A target band gap among crystals of space group P2_1

The search covers 14 crystals of space group P2_1 and looks for a band gap of 0.931 eV, allowing 0.200 eV. Candidates are calculated singly with HSE06@PBE, using GPAW. Structural relaxation was carried out earlier with PBEsol, and the relaxed structures served as input for these calculations.

Each candidate's mean atomic mass is already known and serves as a guide. The values are listed below.

| candidate | mean atomic mass (u) |
|---|---|
| GeCO4 | 25 |
| NbInTe2O2 | 82 |
| AlGaInN3 | 42 |
| Mg2AlInP2O10 | 26 |
| Zn2SiGeN4 | 36 |
| Cs2HgBr4 | 112 |
| HfSiO4 | 45 |
| TaAlO4 | 45 |
| Cd3Te3O10 | 55 |
| YNbO4 | 41 |
| Cd3Se3O10 | 46 |
| YAlGaN3 | 38 |
| HfSnS4 | 71 |
| MgZnSi2N4 | 25 |

Among crystals of space group P2_1, earlier results show that those with a higher mean atomic mass mostly have a smaller band gap. This guides the choice of the next candidate.

1. Beginning with YAlGaN3, the workflow obtains a band gap of 3.727 eV.
2. With the last result too high, NbInTe2O2 is chosen next for its higher mean atomic mass of 82 u. Its calculation gives 1.001 eV.

With this value the crystal meets the requirement, and no further candidates need to be calculated.